To find which of 11 crystals that contain zinc reaches a density of 7.1 g/cm³ within 0.1 g/cm³, we ran PBE calculations in VASP, one candidate at a time. The mean atomic mass was already known for every candidate and is listed below.

```
candidate     structure  mean atomic mass (u)
MgZn2CuO4            Cm                  35.3
Mg2Zn2CdCuO6         Cm                  37.6
Mg3Zn5O8           Imm2                  33.0
ZnAlGa3CdO8          Cm                  38.7
BaZnCd2O4        P4/mmm                  61.4
Li2NbZnO4         P-6m2                  29.5
ZnAg2            I4/mmm                  93.7
Zn3In            I4/mmm                  77.7
MgZnCu2O4          Pmmm                  35.1
Mg2Zn2TeSe2S    P-42_1m                  62.1
ZnSO4              Pnma                  26.9
```

Earlier results had shown that, for crystals that contain zinc, the mean atomic mass and density mostly rise together, a higher mean atomic mass going with a higher density. This informed the choice.

A first calculation for BaZnCd2O4 gave 6.4 g/cm³. This was too low, so a crystal with a higher mean atomic mass came next: Mg2Zn2TeSe2S, whose mean atomic mass is 62.1 u. It gave 4.0 g/cm³. For Mg2Zn2TeSe2S, the value moved away from the target, which showed that the mean atomic mass was not the only factor. We carried on with the search. Since the result was too low, we chose ZnAg2, with a higher mean atomic mass (93.7 u). Its result was 9.3 g/cm³. A linear estimate gave about 80.6 u for the mean atomic mass. The closest candidate left was Zn3In, with 77.7 u, and it came out at 7.1 g/cm³. It was within the tolerance, so this crystal was the one sought and the search stopped.